Among 11 crystals of space group P3m1 that contain oxygen, which one reaches a mean nearest-neighbour distance of 2.42 Å within 0.02 Å? PBE calculations in CP2K 2026.2 test one candidate at a time.

For each candidate, the mean atomic mass is already available:

\begin{tabular}{lr}
\hline
candidate & mean atomic mass (u) \\
\hline
LaTiBi2O6 & 70 \\
ZnSnO2 & 54 \\
CsYWMoO8 & 52 \\
CaCdH2Cl2O2 & 32 \\
CsInWMoO8 & 55 \\
LiYTeO & 60 \\
La2LuYO6 & 64 \\
YAlO3 & 33 \\
YAuTeO & 107 \\
Hf3SnO8 & 65 \\
YAgTeO & 85 \\
\hline
\end{tabular}

The search is guided by a trend seen in earlier results for crystals of space group P3m1 that contain oxygen: where the mean atomic mass is higher, the mean nearest-neighbour distance is mostly larger as well. Starting with LaTiBi2O6, the result is 2.28 Å. Since the value lies below the target, YAgTeO is chosen next for its higher mean atomic mass of 85 u. It yields 2.41 Å. This is the crystal that was looked for, and the search stops here.